Among 11 films with (110) faces, the aim is one with an ionisation energy of 7.748 eV, within 0.200 eV. Candidates are calculated one after another with PBE0@PBE in GPAW. The structures used here were relaxed beforehand with r2SCAN. Earlier calculations already give the band gap of every candidate. They are listed below.

```
candidate,crystal structure,film,band gap (eV)
Cs2PtF6(110),Fm-3m,9.5 Å,5.4
AlN(110),zinc blende,12.4 Å,4.7
BN(110),zinc blende,6.4 Å,4.4
CaSe(110),rock salt,8.3 Å,3.7
SiC(110),zinc blende,"9.2 Å, H-capped",3.6
Si3Sn(110),C2/m,"7.7 Å, H-capped",2.9
ZnF2(110),rutile,10.2 Å,6.4
Rb2Se(110),antifluorite,11.5 Å,3.1
SrSe(110),rock salt,13.2 Å,3.5
Ge2N2O(110),Cmc2_1,9.8 Å,4.2
SiO2(110),I-42d,8.8 Å,6.4
```

In earlier results for films with (110) faces, the ionisation energy was mostly higher where the band gap was larger. I took this as the guide for the search. For Cs2PtF6(110), the first candidate, the result is 8.511 eV. Above the target. BN(110) has a smaller band gap, 4.4 eV, and gives 7.880 eV. This is the crystal in question. The search is finished after two runs.